For TiAl (P4/mmm), the pressure that gives a shortest interatomic distance of 2.798 Å within 0.004 Å is determined with PBE, using the unnamed plane-wave code. No settings other than -1, 0, 0.9, 2.1, 4.5, 9, 15 and 30 GPa can be used for runs.

A value of 2.824 Å results from the initial run at 0 GPa. Because pressure usually brings the atoms closer together, and the value so far is too high, the search was moved to 0.9 GPa. A value of 2.817 Å was found. From a straight line through the two most recent results, the target is expected near 3.34 GPa. At 4.5 GPa, the closest available setting, 2.790 Å is obtained. The results at 0.9 GPa and 4.5 GPa bracket the target. A run at 2.1 GPa is therefore made and yields 2.808 Å. 2.798 Å is bracketed by the results for 2.1 GPa and 4.5 GPa, two neighbouring settings, but neither result is within the tolerance, so no setting is found. The nearest result, 2.790 Å, was obtained for 4.5 GPa. Interpolation along a straight line between the two gives about 3.43 GPa.